This section determines, by calculation with PBE in VASP 6.6.1, the biaxial strain in the (100) plane that gives HfNb7C2N6 (Pmm2) a mean nearest-neighbour distance of 2.1903 Å to within 0.0040 Å. At settings other than -3.6, -2.4, -1.2 and 0 %, no runs could be done.

The search begins at 0 %, where the result is 2.2121 Å. It is known that stretching a crystal usually moves its atoms apart. With the current value too high, the search therefore moves to -1.2 %, where the result is 2.1908 Å. This result is close enough to the target of 2.1903 Å, so the search stops here, after two runs in total.